Exercise: choosing from crystals of the NiAs type that contain lead by lattice parameter c

The exercise asked which of 8 crystals of the NiAs type that contain lead had a lattice parameter c of 7.81 Å, within 0.09 Å. The lattice parameter c was calculated with PBEsol in the unnamed code, one candidate at a time.

The table below listed the candidates with their mean atomic mass, which was known before the search began.

```
candidate,mean atomic mass (u)
PtPb,201
SiPb,118
PbTe,167
RhPb,155
GePb,140
PdPb,157
AuPb,202
IrPb,200
```

Earlier data on crystals of the NiAs type that contain lead showed a higher mean atomic mass mostly paired with a smaller lattice parameter c. The next candidate was chosen with this in mind.

Starting with IrPb, we found a lattice parameter c of 5.60 Å. The last value fell short of the target, so GePb, with its lower mean atomic mass of 140 u, was calculated next, giving 7.82 Å. This crystal met the target within the tolerance, and the search ended after two runs.